Runs in VASP with revTPSS are used to find the strain along [11-20] under uniaxial stress at which the band gap of Zn2SeS (P3m1) comes to 1.43 eV, to within 0.01 eV. Before these calculations, each structure was relaxed using PBE. The available settings are 0, +1.5, +3 and +4.5 %, and no others.

First run at +3 %: the result is 1.48 eV.
The value is above the target. With only one run the direction is unclear, so +4.5 % is tried next, giving 1.43 eV.
This lies close enough to the target of 1.43 eV, and the search stops after two runs.